Finding the pressure that gives Zr4Pt7Ge6 (Im-3m) the lattice parameter a we want

At what pressure does the lattice parameter a of Zr4Pt7Ge6 (Im-3m) reach 8.13 Å, to within 0.01 Å? In this example we answer that question with PBEsol calculations in VASP. We are limited to a fixed set of settings here, namely 0, 2.5, 5 and 10 GPa, so no other values can be chosen.

At 0 GPa, the first run comes out at 8.27 Å.
At the moment the value is too high. It helps to recall that pressure usually shortens the lattice parameters. Following this, we choose 2.5 GPa, and the result is 8.23 Å.
The last two runs define a straight line, which crosses the target near 8.8 GPa. The closest setting on offer is 10 GPa. It gives 8.13 Å.
This is within the tolerance, so we can stop. At 10 GPa we have 8.13 Å, after three runs in total.